Exercise: which of 12 crystals that contain selenium has an effective electron mass of 0.111 mₑ, within 0.010 mₑ? The effective electron mass is calculated with PBEsol in GPAW 26.7.0, one candidate at a time.

Start with what is known. Earlier calculations give the following minimum direct gaps for the candidates.

```
candidate            minimum direct gap (eV)
BiSbSe3 (C2)                            0.61
Mg6TeSeS4 (P3)                          2.62
Mg2HgSeS2 (Imm2)                        1.37
ZnCu2SiSe3S (P1)                        0.84
Zn2Be2Te2SeS (P3m1)                     1.02
Zn2SeS (Pmn2_1)                         1.54
SrSeO4 (F-43m)                          3.01
NaBiSe2 (R3m)                           1.55
Pb4Te2SeS (Cm)                          0.89
CsYCdSe3 (Cmcm)                         2.07
Mg3Se2S (P3m1)                          2.56
Sr3GeSe (P3m1)                          0.54
```

Earlier results for crystals that contain selenium show that those with a larger minimum direct gap mostly have a larger effective electron mass. We use this to choose the next candidate.

1. We start with SrSeO4. The result is 0.411 mₑ.
2. The value exceeds the target. Next is ZnCu2SiSe3S, with a smaller minimum direct gap, namely 0.84 eV. The calculation gives 0.115 mₑ.

The search ends here, since this crystal is the one we looked for.